The aim of this part of the work was to locate the share of Te replaced by S for which the lattice parameter a of YTlTe2 (R-3m) equals 7.09 Å within a tolerance of 0.03 Å. The calculations were carried out with PBEsol in VASP. Since runs are possible only at 0, 25, 50, 75 and 100 %, the answer is restricted to these values.

The search started from 75 %, which gives a value of 7.01 Å. As this falls short of the target and the direction of the dependence was not yet known, we made a second run at 25 % and obtained 7.36 Å. The results at 25 % and 75 % enclose the target, and a run at 50 %, between these two, gives 7.10 Å. The result is thus within the tolerance, and the search concluded after three runs in total.

A complete record of the runs discussed above is given in the table that follows, in the order of their execution.

| share replaced (%) | a (Å) |
|---|---|
| 75 | 7.01 |
| 25 | 7.36 |
| 50 | 7.10 |